This search looks for the share of N replaced by C at which the longitudinal speed of sound of Ta2N (P-31m) comes to 5.023 km/s, within 0.020 km/s. Each run uses PET-MAD-S 1.6 in UPET. Only the values 0, 33.3, 66.7 and 100 % can be sampled in the calculations.

At 100 %, the first run gives 5.444 km/s. Run one used the outermost setting, and the value came out too high. The remaining settings are all on one side. The search moved to 33.3 %. This run gave 5.137 km/s. From a straight line through the last two points, the target lies at about 9 %. The run at 0 % gives 5.014 km/s. The result is within the tolerance, so the search stops. In total we made three runs.